Ca2GeO4 (I4/mmm): the biaxial strain in the (100) plane that gives a wanted mean nearest-neighbour distance

Using VASP 6.6.1 and HSE06, we sought the biaxial strain in the (100) plane at which the mean nearest-neighbour distance of Ca2GeO4 (I4/mmm) comes to 1.995 Å, with a tolerance of 0.001 Å. Runs are available only at -0.75, 0, +0.75 and +1.5 %.

The run at +1.5 % comes first and gives 2.003 Å. Because stretching a crystal usually moves its atoms apart, a result that is too high points to 0 %. That run gives 1.987 Å. A linear estimate from the last two runs puts the target at about +0.75 %, so we run the closest setting, +0.75 %, and get 1.995 Å. That matches 1.995 Å within tolerance, so the search stops here, after three runs.